Our question concerns Mo2TeSe3 (P3m1): what biaxial strain in the (0001) plane brings its band gap to 1.02 eV, give or take 0.01 eV? To find out, we run HSE06@PBE calculations in GPAW. Before these calculations, all structures were relaxed with a different method, PBE+D3(BJ). Keep in mind that runs are available only at -1.5, -0.75, 0, +0.75 and +1.5 %, so the answer has to be one of these values.

As a starting point we take +0.75 %, and the result is 0.99 eV.

This is too low, and from a single run we cannot tell which way to go, so we make a second run at +1.5 %. It gives 0.97 eV.

This step took us the wrong way. On the other side, at 0 %, the calculation gives 1.00 eV.

The linear estimate based on the last two runs is about −1.00 %. Since −0.75 % is the nearest setting we have, we run there and find 1.03 eV.

This result is within the tolerance, which completes the search.